The strain normal to the plane of AlP (zinc blende) as a function of biaxial strain in the (110) plane

Using PBEsol in VASP 6.6.1, I searched for the biaxial strain in the (110) plane that brings the strain normal to the plane of AlP (zinc blende) to 0.488 %, within 0.100 %. The available settings are -1.6, -0.8, +0.8 and +1.6 %. No runs are possible between or beyond these values.

The search began at +0.8 %, with a result of −0.511 %. At this point the result was too low. It is known that a crystal that is stretched in a plane usually gets thinner across it, and that told me which side to search on. The next setting was −1.6 %, with a result of 1.133 %. A linear estimate from the last two runs points to about −0.66 %. I used −0.8 %, the closest available setting, and it gave 0.548 %. Since this lies within the tolerance, no further runs were needed. The search took three runs in total.